At which share of S replaced by Te does the transverse speed of sound of CaS (rock salt) come to 3.83 km/s, within 0.07 km/s? This is answered with calculations using PET-OMAD-S in UPET 0.3.1. The choice is limited to 0, 25, 50 and 100 %, because runs were possible only at these settings.

A first run at 50 % results in 2.88 km/s. This lies below the target. To find out which way to go, a second run is made at 25 %, and it gives 3.28 km/s. The direction was right, but the step was too small. A run further on, at 0 %, gives 3.87 km/s. The result lies close enough to 3.83 km/s to count as a match, and the search stopped here.